### Which of the crystals of space group Pmmm has the wanted product of resistivity and mean free path

Out of 13 crystals of space group Pmmm, I wanted one whose product of resistivity and mean free path came to 12.27 ×10⁻¹⁶ Ω m² within 0.30 ×10⁻¹⁶ Ω m². I ran PBE calculations in VASP, one candidate after another.

The Fermi velocity of each candidate was already known from earlier calculations:

```
candidate  mean Fermi velocity (×10⁵ m/s)
TiCoCu2                             3.176
CoCuPt2                             3.385
Ni3Pt                               2.237
Co2NiPd                             2.620
FeCoPt2                             3.067
FeNi3                               2.592
Ti2AlCu                             2.994
CoNiPt2                             3.048
AlCo2Ni                             1.982
CoAgW2                              3.356
Ni3Pd                               2.138
Ta2AlCu                             3.902
Co2NiPt                             2.827
```

I relied on a trend seen in earlier results for crystals of space group Pmmm: a higher Fermi velocity mostly came with a larger product of resistivity and mean free path.

The first candidate was Co2NiPd, and its product of resistivity and mean free path came out as 6.94 ×10⁻¹⁶ Ω m².

Since the value was too low, I went for Ta2AlCu, with a higher Fermi velocity of 3.902 ×10⁵ m/s. It came out at 12.18 ×10⁻¹⁶ Ω m².

The result was within the tolerance, so the search among the crystals ended here after two runs.